The aim was to find the strain along [001] under uniaxial stress that brings the maximum zone-centre phonon frequency without LO shift of Li2MgZrO4 (I-4m2) to 541.1 cm⁻¹, within 0.5 cm⁻¹. I calculated it with PET-MAD-S 1.6 in UPET 0.3.1. The answer has to come from runs at -0.8, 0, +0.8 and +1.6 %, as I cannot run at any other setting.

A first calculation at −0.8 % gives 549.1 cm⁻¹. At the extreme setting used first, the result was too high. I therefore turned to the remaining side and ran +0.8 %, which gives 540.8 cm⁻¹. That result lies close enough to the target of 541.1 cm⁻¹, and the search stops after two runs.